## Finding the biaxial strain in the (100) plane that gives HfWO5 (Pmn2_1) a chosen density

This section finds the biaxial strain in the (100) plane at which HfWO5 (Pmn2_1) has a density of 7.06 g/cm³, within 0.02 g/cm³. The runs use MACE-MPA-0 in MACE. The calculations cover only the settings -1, 0, +1 and +2 %.

The first setting is +1 %. It gives 7.03 g/cm³. So far the value is too low. It is known that stretching a crystal usually lowers its density. The search therefore moves to 0 %, which gives 7.12 g/cm³. The best available setting is +1 %, with 7.03 g/cm³. It is not within the tolerance of the target, 7.06 g/cm³. The target falls between the results of the neighbouring settings 0 % and +1 %. Interpolating linearly between them gives about +0.7 %.